Among 15 single layers, find one with an electron affinity of 5.13 eV to within 0.07 eV. Each candidate needs its own LDA calculation in GPAW 26.7.0. The calculations used structures already relaxed with a different method, PBE.

We start from known values. Earlier calculations give the band gap listed here for each candidate.

```
candidate     band gap (eV)
GaSe                  1.667
WMo2S6                1.676
Bi2Sb2Se5S            0.494
GaTe                  1.336
Bi6Te6Se2S            0.773
ZrS2                  1.078
BiSbSeS2              0.505
Sb2Te3                0.730
GaS                   2.183
ScBiS3                2.011
Bi2Sb4Te3Se6          0.625
CrBr3                 1.279
GeO                   1.871
MnCu2Br6              0.163
MgCdCl4               4.034
```

For single layers, earlier results link band gap and electron affinity. Where the band gap is larger, the electron affinity is mostly smaller. That steers the search. The first candidate is BiSbSeS2. Its electron affinity comes out at 5.52 eV. This is above the target. Next comes ZrS2, whose band gap is larger: 1.078 eV. It gives 5.55 eV. The result for ZrS2 moved away from the target, against the rule of thumb. So the band gap is not all that counts. We carry on. A larger band gap should bring the value down. So we try WMo2S6, at 1.676 eV. The result is 4.45 eV. A straight line through the last two results puts the target at a band gap of about 1.306 eV. Of the candidates left, CrBr3 comes nearest, at 1.279 eV, and it gave 5.08 eV. So this crystal is the one sought. We stop here.